This search looks among 10 single layers for one whose energy above the bulk is 0.747 J/m² within 0.020 J/m², calculating candidates one by one with PBEsol+D3(BJ) in SIESTA 5.4.2.

The mean nearest-neighbour distance of each candidate is known from earlier calculations and is listed in the following table.

| candidate | mean nearest-neighbour distance (Å) |
|---|---|
| GaSe | 2.4524 |
| ZnCdCl4 | 2.5078 |
| SnSe2 | 2.7239 |
| LiBiBr2Cl2 | 2.6691 |
| Bi3SbTe6 | 3.0419 |
| BiSbTe3 | 3.0417 |
| Ga2In2TeSe3 | 2.5354 |
| Zn2PBr | 2.3516 |
| Bi2Se3 | 2.8927 |
| In4TeSe2S | 2.6329 |

For single layers, earlier results indicate that the energy above the bulk is mostly higher where the mean nearest-neighbour distance is larger, and the search made use of this.

1. The first candidate is Bi3SbTe6, whose energy above the bulk comes out as 0.814 J/m².
2. Since the result lies above the target, we turn to a crystal with a smaller mean nearest-neighbour distance, namely Bi2Se3 (2.8927 Å), which yields 0.760 J/m².

Its value matches the target of 0.747 J/m² within the tolerance, so this crystal is the one the search was looking for.